This entry records the search for the biaxial strain in its plane at which the minimum direct gap of WMoTe2S2 (single layer) reaches 1.20 eV, within 0.01 eV. Each run is a PBEsol calculation performed in VASP. Calculations are available only at the following settings: 0, +1, +2 and +3 %.

The initial setting is 0 %, and the corresponding result is 1.41 eV. At the extreme setting used first, the value was too high. This leaves only the settings on one side to be tried. The run at +1 % gives 1.31 eV. A straight line through the last two runs reaches the target at about +2.1 %. The nearest available setting is +2 %, which gives 1.21 eV. This is close enough to the target of 1.20 eV to satisfy the tolerance. The search therefore ends, having required three runs.